Goal: a volume per atom of 10.691 Å³ for Al5GaN6 (P3m1), within 0.010 Å³, by varying the strain along [0001] under uniaxial stress. All runs use PBEsol in VASP. Only the settings -1.2, 0, +1.2 and +2.4 % are available for runs.

Run 1 at 0 %: 10.614 Å³. The current value is too low. Since stretching a crystal usually gives it more volume, the next run uses +1.2 %, which gives 10.691 Å³. With this result inside the tolerance, the search for 10.691 Å³ is complete.